# Finding a given effective electron mass among crystals that contain arsenic

Which of 12 crystals that contain arsenic has an effective electron mass of 0.168 mₑ, within 0.020 mₑ? The effective electron mass is calculated with PBEsol in VASP, one candidate at a time. Earlier calculations give the minimum direct gap for each candidate. The values are listed below.

```
candidate           minimum direct gap (eV)
Ga4SbAsP2 (I-4)                       0.685
Al8AsP7 (R3)                          0.897
AlAs (Pa-3)                           0.338
CaHgAsI (Pmm2)                        1.519
AlGa4SbAs4 (I-4m2)                    0.336
Ca2AsCl (R-3m)                        1.397
Al5Sb2As2P (R3m)                      0.543
Ga3AlAs4 (Pmm2)                       0.754
TaNb2AsO10 (P-4)                      3.129
Al6AsP5 (P-4m2)                       1.364
NaLaMg4As4 (P2/m)                     0.834
CaMgAsBr (Pmm2)                       1.205
```

We rely on a trend seen in crystals that contain arsenic. There, the effective electron mass is mostly larger when the minimum direct gap is larger. The trend applies only to crystals that contain arsenic.

We start with Ga4SbAsP2, which gives 0.065 mₑ.

The result is below the target, so we pick a crystal with a larger minimum direct gap. This is CaMgAsBr, with 1.205 eV. It yields 0.194 mₑ.

A straight line through the last two results puts the target at a minimum direct gap of about 1.100 eV. Of the remaining candidates, Al8AsP7 comes nearest, at 0.897 eV. It gives 0.178 mₑ.

This is within the tolerance. The search is complete.